Tuning the mean nearest-neighbour distance of ZnS (wurtzite) by strain along [11-20] under uniaxial stress

Calculations with Stillinger-Weber in LAMMPS are used to find the strain along [11-20] under uniaxial stress at which ZnS (wurtzite) attains a mean nearest-neighbour distance of 2.3301 Å, to within 0.0006 Å. Calculations are available only at the settings -3.6, -2.4, -1.2 and 0 %.

The search begins at -2.4 %, where the result is 2.3313 Å. Physical reasoning fixes the next step. The present value is too high, and stretching a crystal usually moves its atoms apart, so the search continues with -3.6 %, giving 2.3298 Å. With the result inside the tolerance, the search is complete after two runs.